For Al2RhIr (P4/mmm), the biaxial strain in the (001) plane is sought at which the mean nearest-neighbour distance equals 2.571 Å to within 0.001 Å. The calculations employ LDA and were run in SIESTA 5.4.2. Calculations can be carried out only at the following settings: -1, 0, +1 and +2 %.

The initial run was made at 0 % and produced 2.561 Å. It is established that stretching a crystal usually moves its atoms apart. Given that the value so far is too low, the next setting to examine is +2 %, and its result is 2.582 Å.

A straight line through the last two runs reaches the target at about +1.0 %. The nearest available setting is +1 %, which gave 2.571 Å. The search is therefore complete, having required three runs in total.

The following table records each of these runs in the sequence in which it was performed.

```
strain (%)  mean nearest-neighbour distance (Å)
0                                         2.561
2                                         2.582
1                                         2.571
```